The aim is to find, among 11 crystals that contain cadmium, a crystal with a Debye temperature of 486.09 K, allowing 10.00 K. Calculations with r2SCAN in the unnamed plane-wave code are done for one candidate after another. The table below lists the mean atomic mass of each candidate, which is already known.

```
candidate  structure  mean atomic mass (u)
Mg2Cd3Te5      I-4m2                   102
ZnCdHgSe3       P3m1                   103
CdS           P6_3mc                    72
Cd3TeSeS        P3m1                    96
ZnCdPbO4        Pmma                    64
MgCd2Se2S      I-4m2                    73
MgCdHgSe3       P3m1                    96
Mg2ZnCdO4     P4/mmm                    36
CdTiO3           R3c                    42
La2MnCdO6        R-3                    54
ZnCd2Se2S      I-4m2                    80
```

Among crystals that contain cadmium, a higher mean atomic mass has mostly gone together with a lower Debye temperature in earlier results, and the search makes use of this.

The search starts with CdS, whose Debye temperature is found to be 216.68 K.

Since the value is too low, we move to a crystal with a lower mean atomic mass, namely CdTiO3 at 42 u. Its result is 492.10 K.

That crystal meets the target within the tolerance, so the search concludes here, having taken two runs.